### Matching a target maximum zone-centre phonon frequency without LO shift within crystals that contain fluorine

Calculations with HSE06+D3(BJ) in the unnamed plane-wave code are used, one candidate at a time, to find which of 9 crystals that contain fluorine reaches a maximum zone-centre phonon frequency without LO shift of 3563 cm⁻¹, allowing 80 cm⁻¹.

Values of the volume per atom from earlier calculations are available for all candidates and are shown below.

| candidate | volume per atom (Å³) |
|---|---|
| PH2C8OF3 (P-1) | 12.13 |
| H3C8NOF2 (P2_1/c) | 10.46 |
| C5F4 (P2_1/c) | 12.79 |
| HgH4C3NF2 (P-1) | 9.99 |
| SnAs2H22C16Br6F2 (P-1) | 13.51 |
| C4S3F4 (P-1) | 16.48 |
| CuH12C4N20F2 (P4nc) | 9.06 |
| PH2SeC8F3 (P-1) | 12.77 |
| La2SeCl2F2 (R-3m) | 21.73 |

Within crystals that contain fluorine, previous results suggest that a larger volume per atom usually comes with a lower maximum zone-centre phonon frequency without LO shift, so the volume per atom serves as a guide.

The crystal La2SeCl2F2 comes first, and its maximum zone-centre phonon frequency without LO shift turns out to be 331 cm⁻¹. The value is too low, which points to a smaller volume per atom. The next choice, H3C8NOF2 at 10.46 Å³, yields 3528 cm⁻¹. This result lies within the tolerance, and the crystal is the one sought.